Which of 8 crystals that contain selenium reaches a density of 5.530 g/cm³, within 0.100 g/cm³? revPBE calculations in VASP test one candidate at a time.

The mean atomic mass of each candidate is already known:

| candidate | structure | mean atomic mass (u) |
|---|---|---|
| PtSe | WC type | 137 |
| HgSe | zinc blende | 140 |
| HoSe | CsCl type | 122 |
| SnSe | rock salt | 99 |
| CdSe | zinc blende | 96 |
| Sn3Se | Cu3Au type | 109 |
| PbSe | rock salt | 143 |
| NaBe2Se2 | P-6m2 | 40 |

For crystals that contain selenium, earlier results suggest that the density is mostly higher where the mean atomic mass is higher, so the choice follows the mean atomic mass. Sn3Se comes first. Its density is 6.558 g/cm³. To come down, the next choice is CdSe, whose mean atomic mass of 96 u is lower. It gives 5.159 g/cm³. The linear estimate from the last two results is a mean atomic mass of about 99 u. The closest remaining candidate is SnSe (rock salt), at 99 u: 5.767 g/cm³. Search closed without a match. The results so far and the search rule place the wanted crystal at a mean atomic mass between 96 u and 99 u, but none of the untried candidates falls in that range. The closest result was that of SnSe (rock salt), at 5.767 g/cm³.